# Target ionisation energy in films with (110) faces

Among 12 films with (110) faces, one with an ionisation energy of 5.93 eV, within 0.09 eV, is sought. The ionisation energy is obtained with PBE0@PBE in GPAW 26.7.0, one candidate per run. Before the present calculations, each structure was relaxed with PBEsol. The band gap of each candidate is known from earlier calculations and is listed below.

| candidate | crystal structure | film | band gap (eV) |
|---|---|---|---|
| AlN(110) | rock salt | 5.7 Å | 2.751 |
| Si2N2O(110) | Cmc2_1 | 4.7 Å | 5.603 |
| GaInP2(110) | Pmn2_1 | 7.1 Å | 2.164 |
| MgCdSe2(110) | I-42d | 8.5 Å | 3.623 |
| ZnTe(110) | zinc blende | 8.6 Å | 3.451 |
| AlIn2N3(110) | – | 11 Å, Al at the surface | 1.797 |
| BaCdTe2(110) | – | 10 Å, Cd at the surface | 1.573 |
| Ga5B2N7(110) | – | 11 Å, B at the surface | 3.321 |
| K2PtCl6(110) | Fm-3m | 6.9 Å | 4.272 |
| In2AsP(110) | – | 9 Å, P at the surface | 2.131 |
| RbBr(110) | CsCl type | 14.4 Å | 5.612 |
| GaN(110) | – | 11 Å, Ga at the surface | 3.479 |

Earlier results for films with (110) faces show that those with a larger band gap mostly have a higher ionisation energy. This guides the choice of the next candidate.

The first candidate is Si2N2O(110), with an ionisation energy of 8.13 eV.

Since the value is above the target, a crystal with a smaller band gap is chosen next. This is AlN(110) (2.751 eV), which gives 5.92 eV.

The result matches the target of 5.93 eV within the tolerance, so this crystal is the one sought.